For PtSeS (P3m1), the aim is an energy above the bulk of 0.770 J/m² within 0.003 J/m². The number of layers is varied, and each setting is calculated with PBE+D3(BJ) in GPAW 26.7.0. The available settings for this search are 1, 2, 3 and 4 layers, so the answer has to be taken from these alone.

At 1 layer, the starting point, the result is 0.655 J/m². With the first run at the extreme setting and its value too low, there is no room to move outward. The search proceeds with 3 layers and obtains 0.762 J/m². That moved in the right direction, though not far enough. Continuing to 4 layers gives 0.769 J/m². Since this matches the target of 0.770 J/m² within the tolerance, no further runs are needed.